Which of these 8 crystals that contain iodine has an effective electron mass of 0.838 mₑ, give or take 0.020 mₑ? We work through them one by one with r2SCAN+rVV10 runs in VASP 6.6.1. The structures used here were relaxed with r2SCAN+D3(BJ) first. For a start, here is the minimum direct gap of each candidate from earlier calculations.

| candidate | structure | minimum direct gap (eV) |
|---|---|---|
| Be4I5Br3 | P1 | 4.9 |
| K2CdI2F2 | P4/mmm | 3.2 |
| HgI2 | Cmc2_1 | 2.4 |
| MgZnI4 | P2/m | 2.8 |
| SI | Aea2 | 1.8 |
| BiI | C2/m | 1.0 |
| SbSI | Pnma | 2.0 |
| ZrIN | Pmmn | 1.7 |

In earlier results for crystals that contain iodine, those with a larger minimum direct gap mostly showed a larger effective electron mass. So we lean on the minimum direct gap when choosing.

First candidate: ZrIN, with an effective electron mass of 0.447 mₑ. Below target. Next is K2CdI2F2, with a larger minimum direct gap (3.2 eV). Result: 0.386 mₑ. The result for K2CdI2F2 goes against the guide, so there is more at play than minimum direct gap. We keep going. Since the result is too low, Be4I5Br3 is chosen next for its larger minimum direct gap of 4.9 eV. It yields 0.842 mₑ. So this crystal is the one the search was after. Done after three runs.